At what biaxial strain in the (001) plane does the in-plane stress of ZrHfO4 (Pmmn) reach 5.9 GPa, within 1.0 GPa? We answer this with PBEsol calculations in VASP 6.6.1. Runs are limited to -2, -1, +1 and +2 %, and no intermediate settings are available.

A first calculation is made at -1 % and gives -6.1 GPa. So far the value is too low. It is known that more stretching needs more tensile stress. The search therefore moves to +2 %, which gives 11.1 GPa. A linear estimate from the last two results places the target near +1.1 %. We therefore run at +1 %, the closest available setting, and obtain 5.7 GPa. The target value is thus reached within the tolerance, and the search ends at this point.

The following table collects all of these runs in the sequence in which they were performed.

```
strain (%)	in-plane stress (GPa)
-1	-6.1
2	11.1
1	5.7
```